**Pd3IrSi4 (Pm): reaching a target volume per atom by varying the strain along [001] under uniaxial stress**

We vary the strain along [001] under uniaxial stress for Pd3IrSi4 (Pm). The goal is a volume per atom of 14.878 Å³, within 0.010 Å³. The calculations use PBE in VASP. The runs are limited to -1.5, 0, +1.5 and +3 %.

We start at 0 %. The result is 14.902 Å³.

So far the result is too high. Since stretching a crystal usually gives it more volume, we move to -1.5 %. The result is 14.848 Å³.

The settings -1.5 % and 0 % sit next to each other, and 14.878 Å³ lies between their results. The tolerance is not met by either. The nearest result is 14.902 Å³, from 0 %. A straight line through both results crosses 14.878 Å³ at about -0.7 %.